For Mg3CdO4 (Pm-3m), the biaxial strain in the (110) plane is varied until the minimum direct gap comes within 0.02 eV of 2.55 eV, with each setting calculated in SIESTA at the WC level. Runs are restricted to the settings -1, 0, +1 and +2 %.

A first calculation at 0 % yields 2.88 eV. With the value too high and the direction unknown, the next run is placed at +2 %, where 2.55 eV is found. This result is accepted as within the tolerance, and the search is concluded.